We are looking for a crystal among 9 crystals that contain potassium whose band gap is 5.46 eV, give or take 0.10 eV. Each candidate is calculated separately with PBE+D3 in CP2K 2026.2. The crystal structures had been relaxed with PBE before these calculations. The following table gives the known mean atomic mass for each candidate.

| candidate | structure | mean atomic mass (u) |
|---|---|---|
| K4I3Cl | Pm-3m | 71.57 |
| KCdCl3 | cubic perovskite | 51.57 |
| KClO4 | Pnma | 23.09 |
| K4ZnP2 | R-3m | 40.53 |
| KAuO2 | Cmcm | 67.02 |
| K4NaAgCl6 | Cmmm | 41.66 |
| RbKCd2Cl6 | P4/mmm | 56.21 |
| KSb | P2_1/c | 80.43 |
| KAu2 | P6_3/mmc | 144.35 |

For crystals that contain potassium, earlier results suggest that the mean atomic mass and the band gap move in opposite directions: a higher mean atomic mass mostly means a smaller band gap. The choice of candidate follows this rule.

The first candidate is KAuO2, and its band gap comes out as 1.39 eV. To bring the result up, we choose KClO4, whose mean atomic mass of 23.09 u is lower. Its result is 5.53 eV. With this result, the crystal we were after has been found.